## Matching a target minimum direct gap within crystals that contain phosphorus

Among 11 crystals that contain phosphorus, we look for a minimum direct gap of 2.1 eV, within 0.1 eV, and run HSE06 in the unnamed plane-wave code on one candidate at a time. A relaxation with r2SCAN precedes these calculations and fixes the structures. We start from the mean atomic mass, which the table gives for each candidate.

```
candidate	structure	mean atomic mass (u)
Ba2Sr2P2O	I4/mmm	75.4
RhP2	P2_1/c	55.0
AlGa2InP4	P3m1	50.6
AlGa3P4	Amm2	45.0
Ga4In3P7	R3m	60.0
Ga2In3P5	Imm2	63.9
Sb4PIO4	C2/m	70.9
MgCdSi2P4	I-4	39.6
SiBPN4	R3	18.0
Ga4SbAs2P	R3m	72.7
Al2Ga2InP5	Imm2	46.3
```

The choice follows a trend in earlier results for crystals that contain phosphorus: a higher mean atomic mass usually comes with a smaller minimum direct gap.

Sb4PIO4 comes first and gives 0.6 eV. Since the value lies below the target, we choose a lower mean atomic mass and calculate AlGa2InP4 (50.6 u), which gives 1.9 eV. A linear estimate from the last two results suggests a mean atomic mass of about 47.5 u. Among those left, Al2Ga2InP5 is closest with 46.3 u. Its result is 2.1 eV. With this result the search finds its crystal and stops after three runs.